Crystals of three elements screened by effective electron mass

With TPSS in Quantum ESPRESSO, 8 crystals of three elements are calculated one at a time until an effective electron mass within 0.03 mₑ of 0.37 mₑ is found. Before these calculations, all structures were relaxed with PBE.

Values of minimum direct gap from earlier calculations are given for all candidates in the table below.

| candidate | structure | minimum direct gap (eV) |
|---|---|---|
| Ba2SrO3 | P-3m1 | 2.622 |
| LaYO3 | P3m1 | 4.616 |
| YAl5N6 | C2/m | 1.924 |
| Zr2HfO6 | C2 | 5.123 |
| LaScO3 | P3m1 | 3.873 |
| CsNbO3 | Amm2 | 4.410 |
| YAlO3 | cubic perovskite | 3.602 |
| ZnSiN2 | P3m1 | 0.754 |

Earlier work on crystals of three elements shows that a larger minimum direct gap is mostly found together with a larger effective electron mass, and this is used to direct the search.

1. First to be calculated is ZnSiN2, with 0.22 mₑ.
2. The result falls short of the target. The next candidate therefore has a larger minimum direct gap: YAl5N6 (1.924 eV), which gives 0.38 mₑ.

This crystal is therefore the one sought, and no further candidates are examined.